Selecting among films with (110) faces a crystal with a prescribed ionisation energy

From 13 films with (110) faces, a crystal is to be identified whose ionisation energy is 3.7 eV, within 0.1 eV. The ionisation energy is obtained one candidate at a time from LAK calculations in VASP 6.6.1. The structures entering these calculations were taken from an earlier relaxation with PBEsol.

For each candidate, the band gap has already been calculated. The values are as follows.

```
candidate      crystal structure                     film  band gap (eV)
TiC(110)             zinc blende                    8.3 Å          0.346
KH(110)                rock salt                    4.0 Å          3.026
AlSb(110)            zinc blende                   15.2 Å          0.910
MgO(110)               rock salt                    7.4 Å          2.371
Si4PN3O2(110)                  –    9 Å, P at the surface          2.439
Hg2TeSe(110)                   –   9 Å, Te at the surface          0.770
NaCl(110)              rock salt                    7.9 Å          5.126
MgV2O6(110)                 C2/m                    9.8 Å          2.848
NbN(110)                  I4_1md                    7.1 Å          0.167
GaIn2N3(110)                   –  11 Å, Ga at the surface          0.689
CaTe(110)              rock salt                    8.9 Å          2.074
BeTe(110)            zinc blende                    9.9 Å          2.114
Sn2SeS3(110)                Imm2                   15.7 Å          1.001
```

The choice is guided by earlier results for films with (110) faces: where the band gap is larger, the ionisation energy is mostly higher as well.

The search begins with NaCl(110). Its ionisation energy is calculated to be 6.7 eV. As the value exceeds the target, the next candidate should have a smaller band gap. This is CaTe(110), at 2.074 eV, which gives 4.6 eV. The last two results, joined by a straight line, point to a band gap of about 0.766 eV. The nearest candidate left is Hg2TeSe(110) (0.770 eV), which gives 4.8 eV. Against the rule of thumb, the result for Hg2TeSe(110) lies further from the target. Evidently the band gap does not account for everything, and the search goes on. Since the value is too high, a candidate with a smaller band gap is chosen, namely NbN(110) (0.167 eV). The calculation gives 2.8 eV. A straight line through the last two results puts the target at a band gap of about 0.438 eV. Of the crystals left, TiC(110) comes nearest, with 0.346 eV. It gives 3.7 eV. This crystal is therefore the one sought, and the search ends.